### A crystal with the wanted shear modulus among crystals that contain gallium

Here is the search for a shear modulus of 117.68 GPa, within 0.60 GPa, among 8 crystals that contain gallium. Each candidate was calculated in turn with PET-OMat-S in UPET. For each candidate, the formation energy is known from previous calculations:

| candidate | formation energy (eV/atom) |
|---|---|
| Al3Ga3As2PN3 (P31m) | −0.31 |
| AlGa3In2P6 (Cm) | −0.38 |
| Ga3In3SbP5 (Pm) | −0.24 |
| AlGa3BiAs3 (Pm) | −0.21 |
| GaAlN2 (Pmn2_1) | −0.99 |
| GaSb (Immm) | 0.05 |
| Ga8As3P5 (Pm) | −0.37 |
| AlGa4Sb3As2 (R3m) | −0.19 |

The guide here was a trend from earlier results for crystals that contain gallium, in which a higher formation energy mostly comes with a lower shear modulus. I started with AlGa3In2P6, which gave 40.57 GPa. Too low, so I picked GaAlN2, whose formation energy of −0.99 eV/atom is lower. Its result was 117.89 GPa. That matches the target of 117.68 GPa, so the search among the crystals ended here after two runs.